## Picking one of the crystals of space group P3m1 by its volume per atom

This search covers 13 crystals of space group P3m1. The target is a volume per atom of 15.2 Å³, within 0.5 Å³. We run CHGNet 0.3.0 in the chgnet package for one candidate at a time. The mean atomic mass of each candidate is already known. It is listed below.

| candidate | mean atomic mass (u) |
|---|---|
| GaInP2 | 61.6 |
| MgCdS2 | 50.2 |
| GaAlP2 | 39.7 |
| CdZnS2 | 60.5 |
| AlInP2 | 50.9 |
| TiMoCN | 42.5 |
| Al3CoCu | 40.7 |
| ScAl7N8 | 21.6 |
| Al2BAs3 | 48.3 |
| Al5InAs6 | 58.3 |
| Ga3As2N | 62.2 |
| Si3Sn | 50.7 |
| Cd2HgSeS2 | 94.8 |

Which candidate comes next? For crystals of space group P3m1, earlier results help. A higher mean atomic mass there mostly means a larger volume per atom.

For Si3Sn, the first candidate, the volume per atom is 23.8 Å³.

The result is too high, so we go to a lower mean atomic mass. The next candidate is ScAl7N8 (mean atomic mass 21.6 u). We get 11.1 Å³.

A straight line through the last two results puts the target at a mean atomic mass of about 31.0 u. Of the crystals left, GaAlP2 comes nearest, with 39.7 u. It gives 20.9 Å³.

Result of the search: none. The wanted crystal should have a mean atomic mass above 21.6 u and below 39.7 u. This follows from the search rule and the results so far. But no candidate we have not yet tried is in that range. The closest we got was 11.1 Å³, for ScAl7N8.